Which of 10 crystals of two elements has a minimum direct gap of 3.4 eV, within 0.1 eV? The minimum direct gap is calculated with PBEsol0 in the unnamed code, one candidate at a time. All structures used here had first been relaxed with PBEsol. The mean atomic mass of each candidate is already known and is listed below.

\begin{tabular}{lrr}
\hline
candidate & structure & mean atomic mass (u) \\
\hline
TlBr & rock salt & 142.1 \\
TiO2 & I4\_1/amd & 26.6 \\
InS & Pnnm & 73.4 \\
TiO2 & P2\_1/c & 26.6 \\
TiO2 & rutile & 26.6 \\
Ta2O5 & Cmmm & 63.1 \\
SiC & zinc blende & 20.0 \\
TlCl & rock salt & 119.9 \\
TiO2 & P4\_2/nmc & 26.6 \\
TlI & rock salt & 165.6 \\
\hline
\end{tabular}

Since earlier results for crystals of two elements show that those with a higher mean atomic mass mostly have a smaller minimum direct gap, the mean atomic mass of each candidate offered a guide to where its minimum direct gap would lie.

The first candidate is TlBr, and its minimum direct gap comes out as 3.1 eV. This is below the target, and TlCl is chosen next for its lower mean atomic mass of 119.9 u. It yields 3.5 eV. This crystal is the one that was looked for, and the search ends after two runs.